# Finding the biaxial strain in the (001) plane that gives CsW2O6 (Fd-3m) a target mean nearest-neighbour distance

Using PET-MAD-S 1.6 in UPET 0.3.1, we looked for the biaxial strain in the (001) plane at which the mean nearest-neighbour distance of CsW2O6 (Fd-3m) equals 2.0560 Å to within 0.0020 Å. The calculations can only be carried out at -4.5, -3, -1.5 and 0 %, so the answer has to come from among these settings.

The search begins at 0 %, where the value is 2.0736 Å. Our current value is too high. Physics points the way here: stretching a crystal usually moves its atoms apart. Following that, we moved to −3 % and obtained 2.0418 Å. A straight line through the last two runs reaches the target at about −1.7 %. The nearest available setting is −1.5 %, and it gives 2.0572 Å. That is close enough to the target of 2.0560 Å, and no further runs are needed.